The aim was to identify the biaxial strain in the (001) plane at which AlB2N3 (Cm) has a volume per atom of 8.584 Å³, within 0.020 Å³. To this end, LDA calculations were carried out with SIESTA. Runs can be performed only at the settings -2.4, -1.2, 0, +1.2 and +2.4 %, and no intermediate values are accessible.

The first calculation, performed at 0 %, yielded 8.753 Å³. The value obtained so far was too high. Since stretching a crystal usually gives it more volume, the search moved to -2.4 %, which gave 8.595 Å³. With this value, the target is reproduced within the tolerance, and the search was terminated.